Using HSE06 in VASP, we calculate the band gap of 9 crystals of space group R3m, one at a time, until we find one at 1.82 eV within 0.09 eV. All calculations start from crystal structures relaxed with PBE.

Here is the mean atomic mass of each candidate, known before the search begins.

```
candidate,mean atomic mass (u)
V3MnAg2O8,39.4
MgTiO3,24.0
Zn3Ga2O6,39.2
CdHgS2,94.3
ZnCdSeS,72.2
Si2GeSn,61.9
Sb3As5,92.5
Al4Ga3As7,60.1
CuAg3SO,72.5
```

We can use what earlier results tell us about crystals of space group R3m. In these, the ones with a higher mean atomic mass mostly have a smaller band gap, and this steers the search. The first candidate is Al4Ga3As7, and its band gap comes out at 1.65 eV. We are too low, which points to a crystal with a lower mean atomic mass. With 39.2 u, Zn3Ga2O6 fits, and it gives 2.58 eV. Too high. The next candidate should have a higher mean atomic mass, so we pick V3MnAg2O8, with 39.4 u, and get 1.88 eV. With that, this crystal meets the target of 1.82 eV, and no further candidates need checking.